The objective is to find, among 11 crystals of space group P4/mmm, a crystal whose Debye temperature is 575.6 K within 10.0 K. Each candidate is calculated separately with WC in SIESTA 5.4.2.

Earlier calculations provide the volume per atom for each candidate. These values are given in the following table.

```
candidate,volume per atom (Å³)
TiIn,18.712
LaSnPb2,28.749
Pb2SeS,27.687
Cd3BN3,13.328
LiPSe2,18.203
TiAl,15.935
Mg4SiGe,21.576
Cd2Rh,20.465
ZrTaC2,11.809
ZrHfN2,11.685
TiGa,15.289
```

Among crystals of space group P4/mmm, a larger volume per atom has in earlier results mostly gone with a lower Debye temperature. The choice of candidates is guided accordingly.

The search begins with LiPSe2. Its Debye temperature is calculated as 377.4 K. The result lies below the target, so ZrHfN2 is taken next because of its smaller volume per atom of 11.685 Å³. It gives 575.7 K. The crystal sought has thus been found after two runs.